The task is to find the strain along [001] under uniaxial stress at which Sb2S3 (Pnma) has a volume per atom of 24.064 Å³, to within 0.020 Å³. The answer is sought through rev-vdW-DF2 calculations in VASP. Results can be obtained at -1.5, -0.75, 0, +0.75 and +1.5 % and at no other setting.

The search begins at 0 %, which gives 24.225 Å³. It is known that stretching a crystal usually gives it more volume. With the current value too high, the appropriate next setting is therefore -0.75 %, giving 24.141 Å³.

From the last two runs, a linear estimate puts the target at about -1.44 %. At -1.5 %, the nearest setting to this, the result is 24.060 Å³. That result lies within the tolerance, and the search is complete.